### On the share of As replaced by Sb required for a given mean nearest-neighbour distance of GaIn4As5 (Imm2)

At what share of As replaced by Sb does the mean nearest-neighbour distance of GaIn4As5 (Imm2) reach 2.66 Å, to within 0.01 Å? This question is addressed here by calculations with SevenNet-0 in SevenNet 0.13.0. The set of settings at which calculations were possible is limited to 0, 40, 60, 80 and 100 %.

The starting point is 0 %, for which the calculation returns 2.61 Å. A value that is too low at an extreme setting leaves only one direction open. Accordingly, 40 % was examined next, and it gave 2.66 Å. Since this agrees with the target of 2.66 Å to within the tolerance, the search concludes after two runs.